### Adjusting share of S replaced by Se to reach a specified density in LaS (rock salt)

For LaS (rock salt), the share of S replaced by Se is varied until the density comes to 6.37 g/cm³, within 0.04 g/cm³. The calculations use PET-OMat-S in UPET 0.3.1. Calculations are limited to 0, 25, 50, 75 and 100 %.

The first run, at 75 %, gives 6.18 g/cm³. This is under the target. A second point is needed to see which way to move, so the next run is at 100 %: 6.36 g/cm³. This matches the target within tolerance. Two runs in total.